**AgGaS2 (I-42d): adjusting biaxial strain in the (001) plane to reach a set maximum zone-centre phonon frequency without LO shift**

At what biaxial strain in the (001) plane does AgGaS2 (I-42d) have a maximum zone-centre phonon frequency without LO shift of 359.9 cm⁻¹, within 1.0 cm⁻¹? PBEsol runs in the unnamed code are used to find out. The available settings are -4.5, -3, -1.5 and 0 %, and nothing in between can be run.

Starting at 0 % yields 351.5 cm⁻¹.

Already at an end of the range, the first run gave a value that is too low. That leaves settings on one side only. Next is -1.5 %, which gives 357.0 cm⁻¹.

Going the same way, the search continues at -4.5 %. Result: 366.9 cm⁻¹.

A straight line through the last two runs reaches the target near -2.4 %. The nearest available setting is -3 %, which gives 362.1 cm⁻¹.

The search ends without a match. Between the neighbouring settings -3 % and -1.5 % the target of 359.9 cm⁻¹ is crossed, yet both results miss the tolerance. -3 % comes closest, at 362.1 cm⁻¹. Linear interpolation puts the target near -2.4 %.

For reference, the runs in the order they were carried out:

| strain (%) | max. phonon at Γ, no LO shift (cm⁻¹) |
|---|---|
| 0 | 351.5 |
| -1.5 | 357.0 |
| -4.5 | 366.9 |
| -3 | 362.1 |